We searched for the pressure that brings the density of AlGaSbAs (P3m1) to 4.701 g/cm³ within 0.007 g/cm³, using CHGNet 0.3.0 in the chgnet package. Runs are available only at 0, 0.5, 1 and 1.5 GPa.

A first calculation at 0 GPa yields 4.624 g/cm³. Because pressure raises the density, a result that is too low points to 0.5 GPa. That run gives 4.665 g/cm³. A linear estimate from the last two runs puts the target at about 0.94 GPa, so we run the closest setting, 1 GPa, and get 4.703 g/cm³. This lies close enough to the target of 4.701 g/cm³, and the search is complete after three runs.